## Finding the strain along [010] under uniaxial stress that gives B4PN3 (Pmm2) its target minimum direct gap

At which strain along [010] under uniaxial stress does the minimum direct gap of B4PN3 (Pmm2) come to 2.453 eV, within 0.060 eV? We answer this with GFN1-xTB runs in tblite 0.8.0. The setup allows runs at 0, +1.2, +2.4 and +3.6 % and at no other settings.

We start at 0 % and get 3.696 eV. The value from the first run, at an end of the range, is too high. The search therefore continues on the remaining side with +2.4 %, and the result is 2.866 eV. We fit a straight line to the last two runs, which hits the target near +3.6 %. The run at +3.6 %, closest to that, gives 2.483 eV. That lies close enough to 2.453 eV, and the search ends after three runs.